A survey of crystals that contain lithium for a chosen formation energy

To find which of 10 crystals that contain lithium reaches a formation energy of -1.39 eV/atom within 0.10 eV/atom, the candidates are calculated one after another with VASP 6.6.1 at the PBE level.

The table below gives the mean atomic mass of each candidate, which is known beforehand.

| candidate | mean atomic mass (u) |
|---|---|
| Li6IClO2 (P4/mmm) | 24 |
| LiPdRhBi (F-43m) | 106 |
| LiMgHgPd (F-43m) | 85 |
| Li2Ni2RhC2 (Pbam) | 37 |
| NaLiTi2O4 (C2/m) | 24 |
| LiFe2CuO6 (R32) | 28 |
| LiH2ClO (Cmcm) | 12 |
| Li2TiMoO6 (R3) | 25 |
| LiZrNbCu (Pmm2) | 64 |
| NaLiCo2O4 (C2/m) | 26 |

For crystals that contain lithium, earlier results show that the mean atomic mass and the formation energy mostly rise together, with a higher mean atomic mass usually coinciding with a higher formation energy, and the search made use of this.

The search starts with Li2TiMoO6, for which the calculation gives -2.40 eV/atom. Too low a result leads next to LiZrNbCu, whose mean atomic mass of 64 u is higher, and the calculation gives 0.19 eV/atom. Drawing a straight line through the two most recent results places the target at a mean atomic mass of roughly 40 u, which leads to Li2Ni2RhC2 (37 u) and a result of 0.18 eV/atom. The value lies above the target, which points to a candidate whose mean atomic mass is lower. For NaLiCo2O4, with 26 u, the result is -1.40 eV/atom. This crystal is therefore the one that was sought, and the search ended there.